**The biaxial strain in the (001) plane at which Pd (fcc) reaches the volume per atom I was after**

Using PET-OMat-S in UPET 0.3.1, I looked for the biaxial strain in the (001) plane at which the volume per atom of Pd (fcc) equals 15.279 Å³ to within 0.010 Å³. I could only run the calculations at -3, -2, -1 and 0 %, so the answer has to come from those settings.

My first run, at 0 %, gives 15.329 Å³. So far the value was too high. It is well established that stretching a crystal usually gives it more volume, so the next setting to try was −1 %, and it gave 15.277 Å³. That result lies within the tolerance, so two runs were all it took. Interpolated between the runs, the point of exactly 15.279 Å³ comes at about −0.96 %.